Tuning the volume per atom of Ti2SiGe (Pmma) through the biaxial strain in the (010) plane

The biaxial strain in the (010) plane is varied until the volume per atom of Ti2SiGe (Pmma) lies within 0.009 Å³ of 16.963 Å³. The volume per atom is obtained with PBEsol in GPAW. Only the settings -1, 0, +1 and +2 % are available for calculation.

Starting at 0 %, the result is 16.939 Å³. The search has so far given a value that is too low. We used the fact that stretching a crystal usually gives it more volume to choose the next setting. That setting is +1 %. The result is 16.962 Å³. This result matches the target of 16.963 Å³ within the tolerance. The search ends here, after two runs.